## Finding the biaxial strain in the (100) plane at which ZrHf2Ti2N5 (Imm2) attains a chosen strain normal to the plane

I sought the biaxial strain in the (100) plane at which the strain normal to the plane of ZrHf2Ti2N5 (Imm2) reaches 0.8 % within 0.1 %, using PBE calculations in VASP 6.6.1. Calculations can be carried out only at the following settings: -1.6, -0.8, +0.8 and +1.6 %.

I started the search at −0.8 %, which gave 0.5 %.
The value obtained so far was too low. Since a crystal that is stretched in a plane usually gets thinner across it, I chose −1.6 % as the next setting, which gave 1.0 %.
Neither −1.6 % nor −0.8 % brought the result within the tolerance, although these adjacent settings bracket the target of 0.8 %. The best of the two is −1.6 %, at 1.0 %. By linear interpolation, the target would be met at approximately −1.28 %.